Which strain along [010] under uniaxial stress gives LaYTa2O8 (P2) an effective hole mass of 2.347 mₑ, within 0.006 mₑ? To find out, we calculate the effective hole mass with PBE in Quantum ESPRESSO 7.5 at several settings. Only the settings -0.5, 0, +0.5 and +1 % are open to calculation, and no values in between can be tried.

The search opens with a run at 0 %, which gives 2.303 mₑ. We are below the target, and one run cannot show the way. A second run, at +0.5 %, gives 2.343 mₑ. The run at +0.5 %, with 2.343 mₑ, meets the target, and we stop after two runs.